# Finding the biaxial strain in the (001) plane that gives CdO (rock salt) the density we want

Our goal here is a density of 7.831 g/cm³ for CdO (rock salt), within 0.008 g/cm³. We vary the biaxial strain in the (001) plane and calculate each setting with SevenNet-l3i5 in SevenNet 0.13.0. The runs are limited to -0.8, 0, +0.8 and +1.6 %, and nothing in between.

We begin with 0 %, which gives 7.778 g/cm³.

Right now we are too low. Here the physics helps: stretching a crystal usually lowers its density. That points us to −0.8 %, which gives 7.831 g/cm³. This one lands close enough to 7.831 g/cm³, inside the tolerance, and the search ends.